Looking through sheets that contain antimony for a set value of band gap

Using TPSS in VASP, we go through 9 sheets that contain antimony one at a time, looking for a band gap of 0.80 eV within 0.01 eV.

Earlier calculations give us the mean nearest-neighbour distance of every candidate, listed below.

| candidate | mean nearest-neighbour distance (Å) |
|---|---|
| BiSbSe3 | 2.876 |
| BiSb3Te4S2 | 2.939 |
| BiSbTe3 | 3.072 |
| Ge2Sb2S5 | 2.692 |
| Sb2Te3 | 3.044 |
| BiSb3Te4SeS | 2.955 |
| BiSb3Te4Se2 | 2.989 |
| Sb2S3 | 2.721 |
| Sb2Se3 | 2.848 |

For sheets that contain antimony, earlier results suggest a simple rule: a larger mean nearest-neighbour distance mostly means a larger band gap. We follow it here.

Starting with Ge2Sb2S5, we get 0.66 eV. Below the target, so we choose BiSb3Te4S2, whose mean nearest-neighbour distance of 2.939 Å is larger, and obtain 0.81 eV. That does it: BiSb3Te4S2 gives 0.81 eV, within tolerance, after two runs.